Using MACE-MPA-0 in MACE, we searched for the biaxial strain in the (100) plane that brings the volume per atom of InSb (Pmmn) to 28.6 Å³, with a tolerance of 0.1 Å³. The set of settings we were able to run comprises -0.5, 0, +0.5 and +1 % and nothing else.

We began at 0 % and obtained 28.3 Å³. The value obtained so far was too low, and since stretching a crystal usually gives it more volume, the search moved to +0.5 %, which gave 28.4 Å³.

That step was in the right direction but fell short, and going on to +1 % gave 28.6 Å³. This lies within the tolerance, so the search ended here after three runs.

For reference, every run mentioned above is collected in the following table in the order it was carried out.

\begin{tabular}{lr}
\hline
strain (\%) & volume per atom (Å³) \\
\hline
0 & 28.3 \\
0.5 & 28.4 \\
1 & 28.6 \\
\hline
\end{tabular}